## Which of the crystals that contain phosphorus has the wanted band gap

The task is to find, among 13 crystals that contain phosphorus, a crystal with a band gap of 0.94 eV, to within 0.07 eV. Each candidate is calculated separately with revPBE+D3(BJ) in Quantum ESPRESSO. The crystal structures were relaxed with PBE before these calculations. The mean atomic mass of every candidate is already known and is listed below.

| candidate | mean atomic mass (u) |
|---|---|
| AlP (wurtzite) | 29 |
| GaInP2 (P-4m2) | 62 |
| AlInSbP (P3m1) | 74 |
| In2AsP (P2_13) | 84 |
| In2SbP (R3m) | 96 |
| GaInAsP (Pmm2) | 73 |
| AlInBiP (P3m1) | 95 |
| InP (zinc blende) | 73 |
| Al3InP4 (Amm2) | 40 |
| Ga3As2P (I-4m2) | 65 |
| Al4GaP5 (I-4m2) | 33 |
| Ga4SbAsP2 (R3m) | 67 |
| GaInSbP (Pmm2) | 84 |

Earlier results for crystals that contain phosphorus show that those with a higher mean atomic mass mostly have a smaller band gap. This guides the choice of the next candidate. The search begins with AlInSbP, which gives 0.00 eV. The result falls short of the target. We pick a crystal with a lower mean atomic mass, Al3InP4 at 40 u, and obtain 1.50 eV. The result exceeds the target. We pick a crystal with a higher mean atomic mass, GaInP2 at 62 u, and obtain 0.90 eV. The result matches the target of 0.94 eV, so this is the crystal sought. The search ends after three runs.